Searching oxygen-doped crystals for a target substitution energy

Which of 15 oxygen-doped crystals has a substitution energy of −3.07 eV, within 0.06 eV? Each candidate is calculated in turn. The calculations use MACE-MPA-0+D3(BJ) in MACE 0.3.16. For each candidate, the distance to the site's neighbours is known from previous calculations. The table collects these values.

```
candidate  crystal structure                     defect  mean distance to neighbours (Å)
ZrCdN2                  R-3m  O-doped, cell of 28 atoms                            2.417
SiC                      R3m  O-doped, cell of 70 atoms                            2.016
InAlN2                  P3m1  O-doped, cell of 36 atoms                            2.110
In3P2N                    Pm  O-doped, cell of 24 atoms                            2.321
AlN                 wurtzite  O-doped, cell of 48 atoms                            1.964
Sc3AlN4               I4/mmm  O-doped, cell of 32 atoms                            2.233
Si3N4                 P6_3/m  O-doped, cell of 28 atoms                            1.805
GaN              zinc blende  O-doped, cell of 32 atoms                            2.049
AlGaIn4N6               P3m1  O-doped, cell of 36 atoms                            2.155
Si2SnN4                   Cc  O-doped, cell of 28 atoms                            1.801
Sc4InN5                 C2/m  O-doped, cell of 30 atoms                            2.293
Sr2BrN                  R-3m  O-doped, cell of 28 atoms                            2.628
Y3AlN4                  R-3m  O-doped, cell of 32 atoms                            2.420
Sc2InN3               I4/mmm  O-doped, cell of 30 atoms                            2.318
Sc5AlN6                 P2/m  O-doped, cell of 24 atoms                            2.241
```

Among oxygen-doped crystals, a larger distance to the site's neighbours mostly goes with a lower substitution energy. Earlier results show this. The choice of candidate follows from it.

1. The search starts with O-doped In3P2N. The result is −2.49 eV.
2. Too high. The next pick is O-doped Y3AlN4, whose distance to the site's neighbours is larger, at 2.420 Å. The result is −3.52 eV.
3. Linear estimate: the target lies at a distance to the site's neighbours of about 2.377 Å. Among those left, O-doped ZrCdN2 is closest, with 2.417 Å. It gives −3.11 eV.

This crystal is the one sought. The search ends.